Which of 14 crystals of two elements has a heat capacity at 300 K of 25.7 J/(K·mol of atoms)? A deviation of up to 0.2 J/(K·mol of atoms) is accepted. The heat capacity at 300 K is computed with PET-OMAD-S in UPET, for one crystal after another.

Each candidate has a volume per atom from earlier calculations. These values are collected in the following table.

| candidate | structure | volume per atom (Å³) |
|---|---|---|
| TaC | WC type | 11.318 |
| NiSi2 | fluorite | 13.081 |
| SiGe5 | I-4m2 | 22.233 |
| ScRu | CsCl type | 15.838 |
| NbW3 | P4/mmm | 16.098 |
| CaO | rock salt | 13.535 |
| BaCl2 | fluorite | 31.711 |
| Li2Te | antifluorite | 22.335 |
| Rb2S | antifluorite | 37.646 |
| LuIn3 | Cu3Au type | 23.225 |
| Al2Se3 | R-3c | 20.369 |
| TiS | WC type | 14.305 |
| CrSi2 | P6_422 | 11.597 |
| HfO2 | P2_1/c | 11.329 |

The choice of candidates is guided by earlier results for crystals of two elements. In these, the heat capacity at 300 K is mostly higher when the volume per atom is larger.

The search starts with NiSi2. The result is 21.8 J/(K·mol of atoms). This result is too low. The next candidate therefore has a larger volume per atom. It is BaCl2, with a volume per atom of 31.711 Å³. Its result is 25.8 J/(K·mol of atoms). The sought crystal has been found. No further candidates are checked.